We search 8 crystals that contain silicon for a Young's modulus of 667 GPa, with a tolerance of 10 GPa, calculating one candidate at a time with non-SCC DFTB in DFTB+.

Earlier calculations have already provided the volume per atom for all the candidates, which are listed here.

\begin{tabular}{lrr}
\hline
candidate & structure & volume per atom (Å³) \\
\hline
SiC & wurtzite & 10.6 \\
Si3N4 & P6\_3/m & 10.5 \\
SiC & P6\_3mc & 10.5 \\
SiO2 & rutile & 7.5 \\
SiC & zinc blende & 10.5 \\
SiO2 & P3\_121 & 12.3 \\
SiO2 & P3\_221 & 12.3 \\
Si3N4 & I-43d & 9.5 \\
\hline
\end{tabular}

Earlier results for crystals that contain silicon show that those with a larger volume per atom mostly have a lower Young's modulus, and we use this to guide the choice.

The search begins with Si3N4 (P6_3/m), for which the result is 287 GPa. Too low. A smaller volume per atom should help, so SiO2 (rutile) is next, with a volume per atom of 7.5 Å³. It gives 674 GPa. That is within the tolerance, so the search ends here after two runs.